# Candidates from crystals that contain phosphorus with a required bulk modulus

Among 14 crystals that contain phosphorus, one with a bulk modulus of 96 GPa (tolerance 5 GPa) is sought. Candidates are calculated one after the other with PBEsol in the unnamed plane-wave code. Earlier calculations provide the volume per atom for every candidate, as summarised below.

| candidate | volume per atom (Å³) |
|---|---|
| SrPdP (P6_3/mmc) | 21.43 |
| In3As2P (P3m1) | 27.27 |
| Al2In3P5 (I-4m2) | 23.28 |
| SnP (rock salt) | 20.97 |
| In6SbAs3P2 (P3m1) | 28.24 |
| Al2In4Sb5P (P3m1) | 31.12 |
| LaCrPO (P4/nmm) | 16.93 |
| W2P3 (P-6m2) | 15.37 |
| B2PN (Pmn2_1) | 8.55 |
| In3As2P (Imm2) | 27.23 |
| MgZr2P3Cl (P4/mmm) | 20.01 |
| IrGeP (Pmn2_1) | 15.69 |
| Cu3AgGe4P4S4 (R3m) | 19.11 |
| Al3Ga2InP6 (P31m) | 21.07 |

Among crystals that contain phosphorus, a larger volume per atom has mostly gone together with a lower bulk modulus in earlier results. The search uses this as a guide. We start with SnP, which gives 84 GPa. To bring the value up, we go to a smaller volume per atom. The candidate MgZr2P3Cl, at 20.01 Å³, gives 95 GPa. Since this is within the tolerance of the target, no further crystals need to be examined.